The goal is the biaxial strain in its plane that brings the band gap of In2SeS (single layer) to 1.96 eV, within 0.04 eV. We calculate with LAK in VASP. Before these calculations, we relax all crystal structures with PBE. Runs exist only at the following settings: -2, -1, 0, +1 and +2 %.

The first run, at 0 %, gives 2.25 eV.
That is too high, and one run does not show which way to go, so a second run follows at −1 %. It gives 2.43 eV.
A linear estimate from the last two runs puts the target near +1.6 %. We run at +2 %, the closest setting available, and obtain 1.88 eV.
Runs at 0 % and +2 % lie on either side of the target. The next run, at +1 % between them, returns 2.06 eV.
The search ends without a match. The target of 1.96 eV lies between the results for the neighbouring settings +1 % and +2 %, yet both miss the tolerance. Of the two, +2 % comes closest with 1.88 eV. Linear interpolation puts the target at roughly +1.6 %.

This table collects the runs described so far and keeps their order of execution.

```
strain (%)  band gap (eV)
0                    2.25
−1                   2.43
2                    1.88
1                    2.06
```